Search over pressure for a target mean nearest-neighbour distance of SiSn3C2 (P3m1)

At which pressure does the mean nearest-neighbour distance of SiSn3C2 (P3m1) come to 2.1473 Å, to within 0.0020 Å? Calculations with rVV10 in VASP 6.6.1 are used to find out. Calculations are available only at the following settings: 0, 2, 4 and 8 GPa.

The first run, at 4 GPa, gives 2.1378 Å.

The last value is too low. Because pressure usually brings the atoms closer together, the search moves to 2 GPa. The result there is 2.1479 Å.

The deviation from the target is within the tolerance, which ends the search.